The mean nearest-neighbour distance of WMoSi4 (P2) as a function of biaxial strain in the (001) plane: locating a target value

The question is at which biaxial strain in the (001) plane the mean nearest-neighbour distance of WMoSi4 (P2) reaches 2.530 Å, within 0.004 Å. We answer it with PET-OMAD-S calculations in UPET. Each run must use one of the settings -2.4, -1.6, -0.8 and 0 %. Other settings are not available.

Run 1 is made at 0 %. Result: 2.554 Å. Known from physics: stretching a crystal usually moves its atoms apart. With the current value too high, the search moves to -1.6 % and obtains 2.519 Å. The last two runs, joined by a straight line, point to roughly -1.10 %. At -0.8 %, the nearest setting available, the result is 2.537 Å. Since -1.6 % and -0.8 % are adjacent settings and their results lie on opposite sides of the target of 2.530 Å, the search cannot go further. Neither is close enough. Of the two, -0.8 % comes nearer, giving 2.537 Å. Drawing a straight line between the two results, the target would lie at about -1.11 %.